LDA calculations in GPAW 26.7.0 are used to find, among 10 crystals that contain aluminium, one with a band gap of 0.671 eV. A result within 0.100 eV counts as a match. Candidates are calculated one by one. PBE was used for the preceding structure relaxation. Each candidate is listed below with its mean atomic mass, which is already known.

```
candidate           mean atomic mass (u)
Al4Sb2AsP (Pm)                        57
YAl2BiO6 (I-42m)                      45
AlGa2N3 (P3m1)                        35
ScAlGa6In4N12 (Cm)                    47
MgAl2S4 (spinel)                      30
AlGaWO6 (P-42_1m)                     42
ScAl2InN4 (P2/m)                      34
BaTiAl2O6 (R-3)                       34
AlCoMo (P31m)                         61
AlGa2SbN2 (Cm)                        53
```

Earlier results for crystals that contain aluminium show that a higher mean atomic mass mostly goes with a smaller band gap. This guides the choice of candidates. The search starts with BaTiAl2O6. The result is 3.076 eV. Too high. Al4Sb2AsP is chosen next for its higher mean atomic mass of 57 u. The result is 0.674 eV. The search ends with this crystal, after two runs. Its result is within the tolerance.